Biaxial strain in the (0001) plane required for a target maximum zone-centre phonon frequency without LO shift in Mg2ZnCdO4 (P3m1)

Calculations with r2SCAN in the unnamed plane-wave code determine the biaxial strain in the (0001) plane at which Mg2ZnCdO4 (P3m1) has a maximum zone-centre phonon frequency without LO shift of 616 cm⁻¹, to within 2 cm⁻¹. Runs are available only at -1.2, 0, +1.2 and +2.4 %.

The search begins at 0 %, with a result of 628 cm⁻¹.

The result exceeds the target, but one point does not fix the direction. Second run at +2.4 %: 604 cm⁻¹.

The last two runs, joined by a straight line, put the target near +1.2 %. The run at +1.2 %, the closest setting available, gives 616 cm⁻¹.

The target was 616 cm⁻¹. This result is within tolerance, and the search stops here.